In this search, the setting that changes is the biaxial strain in the (0001) plane, and the goal is a volume per atom of 16.0 Å³ for Ag (P6_3/mmc), within 0.1 Å³. All runs use PBEsol in VASP. The calculations can only be carried out at a fixed set of settings, namely -4.5, -3, -1.5 and 0 %.

The first run, at 0 %, gives 16.6 Å³.
It is known that stretching a crystal usually gives it more volume. Because the result obtained so far is too high, the next run uses -1.5 %, and it yields 16.3 Å³.
If the result changed in a straight line, the target would lie at about -3.0 %. The run at -3 %, the nearest available setting, gives 16.0 Å³.
With this, the target of 16.0 Å³ is met within the tolerance, and no further runs are needed.

The table below lists every run described above, in the order in which it was carried out.

| strain (%) | volume per atom (Å³) |
|---|---|
| 0 | 16.6 |
| -1.5 | 16.3 |
| -3 | 16.0 |